## Choosing the biaxial strain in the plane normal to [001] that gives MgS (rock salt) its target minimum direct gap

The minimum direct gap of MgS (rock salt) is to be brought to 5.01 eV, within 0.01 eV, by choosing the biaxial strain in the plane normal to [001]. Each run is an r2SCAN calculation in the unnamed code. The available settings are -4.72, -4.53, -2.2 and 0 %. Runs cannot be performed anywhere else.

A first calculation at -4.72 % yields 5.03 eV.

The first run, at the outermost setting, gave a value that is too high. With that, the search can only move in one direction. Next comes -4.53 %, with a result of 5.01 eV.

The target of 5.01 eV is met at -4.53 % (5.01 eV), after two runs.